Search among crystals that contain germanium for a target band gap

Runs with HSEsol in the unnamed plane-wave code are used to find a crystal with a band gap of 0.96 eV, within 0.20 eV. There are 10 crystals that contain germanium to choose from, and they are calculated one at a time. The structures used here come from an earlier relaxation with PBEsol. The mean atomic mass is known for all candidates. The table lists it.

```
candidate,structure,mean atomic mass (u)
Ge3Sn3N8,Imm2,49.0
YScSiGeO7,P1,31.5
Si2Ge3,R3m,54.8
Si3Ge3N8,C2,29.6
Au2Ge,cubic Laves,155.5
Zr3Ge3N8,Imm2,43.1
Ru2SiGe,P2_1,75.7
In2Ge2O7,C2/m,44.3
Sc2SiGeO7,Cm,27.5
GeSnO4,P2_1/m,42.6
```

For crystals that contain germanium, earlier results link mean atomic mass and band gap. A higher value of one mostly comes with a lower value of the other. The choice of candidates follows this.

The first candidate is GeSnO4. Its band gap comes out as 3.04 eV. The result is too high. So the search turns to a higher mean atomic mass. The choice is Ru2SiGe, at 75.7 u. Its result is 0.64 eV. This result is too low. A crystal with a lower mean atomic mass is therefore next. This is Si2Ge3, with a mean atomic mass of 54.8 u. It gives 0.98 eV. The result matches the target of 0.96 eV within the tolerance. The search ends with this crystal.